Which biaxial strain in the (001) plane gives NaV4SbO12 (P-1) an effective electron mass of 3.05 mₑ, within 0.03 mₑ? We address this with PBEsol calculations in Quantum ESPRESSO 7.5. Calculations are available only at 0, +1, +2 and +3 %.

We start at +1 %. This gives 3.37 mₑ. The result lies above the target. A second run at +3 % is needed to find the direction. It yields 3.04 mₑ.

This agrees with the target within the tolerance, and the search ends. An interpolation between the runs places exactly 3.05 mₑ near +2.94 %.